Search for the isotropic strain that brings the pressure of P (Cmce) to 3.7 GPa, within 0.3 GPa, using PBE+D3(BJ) calculations in the unnamed plane-wave code. Possible settings for the runs: -2.52, -1.34, +0.65, +0.89 and +1.99 % only.

First run at −1.34 %: 2.0 GPa.

−2.52 % next, because the value is too low and compressing the lattice raises the pressure. Result: 3.8 GPa.

That meets the target of 3.7 GPa within tolerance. No further runs needed.